### Looking through crystals that contain gallium for a given bulk modulus

The question is which of 12 crystals that contain gallium has a bulk modulus of 41.15 GPa, within 5.00 GPa. I calculated the bulk modulus for one candidate at a time, with PET-OMat-S in UPET. From earlier calculations we have the formation energy for each candidate:

```
candidate            formation energy (eV/atom)
GaMo4Te8 (F-43m)                        -0.2803
Ga2In2SbAs3 (R3m)                       -0.1877
ScAl2GaN4 (I-4)                         -1.2084
Ga3In2N5 (R3m)                          -0.2242
Al3Ga4BAs4N4 (P3m1)                     -0.2233
Ga3InSb4 (P-43m)                        -0.1217
NbGa12 (Im-3)                           -0.0473
Al3GaFeNi3 (P4mm)                       -0.5089
AlGa3Au2P6 (Cm)                         -0.1875
Ga4SbAs2P (P-42m)                       -0.2685
GaAl3N4 (P-43m)                         -1.2124
Al3GaFe2 (C2)                           -0.2452
```

The choice was guided by earlier results for crystals that contain gallium. In those, a higher formation energy mostly came with a lower bulk modulus.

1. I started with Ga2In2SbAs3, which gives 46.66 GPa.
2. The value is too high. Next came Ga3InSb4, with a higher formation energy of -0.1217 eV/atom. That gives 42.40 GPa.

So this is the crystal that meets 41.15 GPa.